Search over biaxial strain in the (001) plane for a chosen mean nearest-neighbour distance of Ta2Nb2Si3Ge (Pm)

Target: a mean nearest-neighbour distance of 2.6704 Å for Ta2Nb2Si3Ge (Pm), within 0.0010 Å. Calculations with PET-OMat-S in UPET search over biaxial strain in the (001) plane. Runs can be made at -1.5, -0.75, 0, +0.75 and +1.5 % and at no other settings.

At +0.75 %, the result is 2.6613 Å.

Too low so far. With a single run the direction is unknown, so +1.5 % is tried next: 2.6481 Å.

The last two runs, joined by a straight line, point to about +0.23 %. 0 % is the closest available and gives 2.6665 Å.

The last step went the right way but not far enough. At -0.75 %, further on, the result is 2.6707 Å.

The result lies within tolerance, and the search is complete after four runs.